The task is to identify, among 9 crystals of space group R3m that contain oxygen, a crystal whose minimum optical phonon frequency equals 94.51 cm⁻¹ within 3.00 cm⁻¹. Calculations are performed with PET-OMat-S in UPET 0.3.1 for one candidate at a time. The starting point is the bulk modulus of the candidates, taken from earlier calculations and given in the following table.

| candidate | bulk modulus (GPa) |
|---|---|
| MgCdCu2O4 | 111.66 |
| CaMgFe4O8 | 141.89 |
| CuPtSeO | 118.26 |
| LaZnFeO4 | 125.40 |
| Li2VCo3O8 | 125.56 |
| CaFe4HgO8 | 123.19 |
| Al3Fe3S4O4 | 108.71 |
| LaCrFeO4 | 127.91 |
| LaFeAs2O6 | 67.99 |

Among crystals of space group R3m that contain oxygen, a higher bulk modulus has in earlier results mostly gone together with a higher minimum optical phonon frequency. The search uses this to decide which candidate to try.

As the first candidate we take CaFe4HgO8. Its minimum optical phonon frequency comes out at 78.31 cm⁻¹.

This is too low, so the next candidate should have a higher bulk modulus. We choose LaCrFeO4, whose bulk modulus is 127.91 GPa, and obtain 93.59 cm⁻¹.

Since the value falls inside the tolerance, the search ends here with this crystal as the one sought.